**Matching a required maximum zone-centre phonon frequency without LO shift within crystals that contain hafnium**

Target: maximum zone-centre phonon frequency without LO shift of 577.3 cm⁻¹ (tolerance 20.0 cm⁻¹). Candidates: 14 crystals that contain hafnium. Method: PET-OMAD-S, UPET, one candidate per run.

For each candidate, the bulk modulus from earlier calculations is listed below.

| candidate | structure | bulk modulus (GPa) |
|---|---|---|
| BaHfInGe2 | Cmmm | 57 |
| MgHfSb2 | R-3m | 63 |
| Sr3Hf3Al16 | C2/m | 66 |
| HfGeTe | P4/nmm | 98 |
| Zr5HfTi4Si6 | Amm2 | 124 |
| Hf4TiN5 | C2/m | 238 |
| HfNbC2 | I4_1/amd | 253 |
| Hf3TiN4 | P4/mmm | 248 |
| HfCu | R-3m | 106 |
| HfOs | CsCl type | 217 |
| HfW3Si4 | Pmm2 | 175 |
| Hf3Sn3N8 | R-3m | 192 |
| Hf2TaNbSi4 | Pmmm | 154 |
| HfTi2NbSi4 | Pmmm | 138 |

Among crystals that contain hafnium, a higher bulk modulus has mostly gone with a higher maximum zone-centre phonon frequency without LO shift in earlier results, and the search uses this.

The search starts with HfW3Si4, which gives 442.7 cm⁻¹. The value is too low. HfOs, whose bulk modulus is higher at 217 GPa, is calculated next and gives 149.6 cm⁻¹. HfOs does not follow the rule of thumb: its result lies further from the target. Bulk modulus alone does not determine the outcome. Since the value is below the target, Hf3TiN4 is chosen for its higher bulk modulus (248 GPa). Result: 643.6 cm⁻¹. Linear estimate from the last two results: bulk modulus ≈ 244 GPa. Nearest remaining candidate: Hf4TiN5 (238 GPa), result 582.2 cm⁻¹. With 582.2 cm⁻¹, Hf4TiN5 meets the target of 577.3 cm⁻¹ after four runs.